The aim is to find the pressure at which Ge2Pb5C3 (P3m1) has a lattice parameter c of 18.9509 Å within 0.0100 Å, using PET-MAD-S 1.6 calculations in UPET. Runs are available only at 0, 0.5, 1 and 1.5 GPa.

The first run, at 0 GPa, gives 19.1788 Å. The current value is too high, and pressure usually shortens the lattice parameters. This points to 0.5 GPa as the next setting. It gives 18.9919 Å. The change was in the right direction but too small. Going further, to 1 GPa, gives 18.9213 Å. The available settings do not reach 18.9509 Å within the tolerance. It lies between the results for 0.5 GPa and 1 GPa, which are neighbours. 1 GPa is nearest, with 18.9213 Å. By linear interpolation, the target corresponds to about 0.79 GPa.